A chosen minimum direct gap sought among crystals of two elements

Calculations with TPSS in VASP were used to find, among 11 crystals of two elements, one whose minimum direct gap is 1.32 eV, within 0.20 eV. One candidate was calculated at a time. Before these calculations, the structures were relaxed with PBEsol.

The following table lists the mean atomic mass of each candidate, as already known:

| candidate | structure | mean atomic mass (u) |
|---|---|---|
| FeS2 | Pa-3 | 40.0 |
| TiO2 | Pbca | 26.6 |
| TiO2 | Pnma | 26.6 |
| SiO2 | P4_2/mnm | 20.0 |
| Si3N4 | P6_3/m | 20.0 |
| WO3 | P2_1/c | 58.0 |
| TaN | I4_1md | 97.5 |
| Ge3N4 | P6_3/m | 39.1 |
| Si7Ge5 | P3m1 | 46.6 |
| SiO2 | I4/mmm | 20.0 |
| Si3N4 | P31c | 20.0 |

Earlier results for crystals of two elements show that those with a higher mean atomic mass mostly have a smaller minimum direct gap, and this was used to guide the choice of candidates.

First, TaN was calculated, with a result of 0.91 eV. To bring the result up, WO3 was taken next, as its mean atomic mass of 58.0 u is lower. It gave 1.35 eV. This agrees with the target of 1.32 eV within the tolerance, and the search was concluded with this crystal. In total, two runs were made.